Which biaxial strain in the (001) plane puts the volume per atom of Ba2LaTaO6 (C2/m) at 15.66 Å³, within 0.02 Å³? Calculations with PET-OMAD-S in UPET 0.3.1 settle it. Runs are only available at -3, -2, -1 and 0 %.

The first run, at 0 %, gives 16.11 Å³. Stretching a crystal usually gives it more volume. With the current value too high, that points to -2 %, and the run there gives 15.83 Å³. A linear estimate from the last two runs points to about -3.2 %, so I ran the nearest setting, -3 %: 15.67 Å³. That meets the target of 15.66 Å³ within the tolerance, so no further runs are needed.